Selecting among elemental crystals by elastic constant C11

Among 14 elemental crystals, one is sought whose elastic constant C11 is 459.8 GPa, within 20.0 GPa. Each candidate is calculated in turn, using EAM in LAMMPS.

Earlier calculations give the volume per atom for every candidate. They are listed below.

| candidate | volume per atom (Å³) |
|---|---|
| Cu (fcc) | 11.81 |
| Ag (P6_3/mmc) | 17.16 |
| Mg (P6_3/mmc) | 22.73 |
| Mo (bcc) | 15.63 |
| Ag (hcp) | 17.00 |
| Re (hcp) | 14.71 |
| Zr (fcc) | 23.27 |
| Pd (P6_3/mmc) | 14.77 |
| Ru (fcc) | 14.31 |
| Mg (fcc) | 22.69 |
| Re (fcc) | 14.79 |
| Au (P6_3/mmc) | 17.01 |
| Co (fcc) | 11.17 |
| Pt (hcp) | 15.07 |

For elemental crystals, a larger volume per atom mostly goes with a lower elastic constant C11. The search uses this as a guide.

The search starts with Mg (P6_3/mmc). It gives 66.0 GPa.

This falls short of the target. The next crystal, Re (hcp), has a smaller volume per atom of 14.71 Å³. Its result is 611.7 GPa.

A linear estimate from the last two results places the target near a volume per atom of 16.94 Å³. The closest remaining candidate is Ag (hcp) (17.00 Å³). It gives 152.6 GPa.

A straight line through the last two results puts the target at a volume per atom of about 15.47 Å³. Of the candidates left, Mo comes nearest, at 15.63 Å³. It gives 449.4 GPa.

So this crystal meets the target of 459.8 GPa. The search stops.